### Finding a crystal with a given ionisation energy among films that contain gallium

This example searches among 9 films that contain gallium. The goal is an ionisation energy of 7.39 eV, within 0.07 eV. Each run calculates one candidate with HSE06@PBE in GPAW. The structures used here come from an earlier relaxation with PBEsol.

Start with what is known. Earlier calculations give the following band gaps for the candidates.

| candidate | crystal structure | film | band gap (eV) |
|---|---|---|---|
| AlGa4As5(100) | Imm2 | 4.0 Å | 2.265 |
| Li3Al2GaO6(010) | C2/m | 4.3 Å | 4.052 |
| Ga5Sb4As(100) | I-4 | 19.0 Å | 1.121 |
| AlGaS3(100) | C2/m | 7.6 Å | 1.802 |
| AlGa2As2P(100) | I-4m2 | 7.9 Å | 1.752 |
| GaInAsP(010) | Pm | 14.2 Å | 1.601 |
| GaAlN2(110) | P4/mmm | 8.3 Å | 2.071 |
| LiGaO2(001) | P4_12_12 | 4.8 Å | 4.238 |
| GaInN2(100) | Pmn2_1 | 5.0 Å | 1.636 |

Among films that contain gallium, a larger band gap mostly goes with a higher ionisation energy. This is known from earlier results, and it guides our choice.

For Ga5Sb4As(100), the first candidate, we get 5.02 eV. The value falls short of the target. Next is LiGaO2(001), with a larger band gap, namely 4.238 eV. The calculation gives 7.40 eV. This is the crystal sought. We found it after two runs.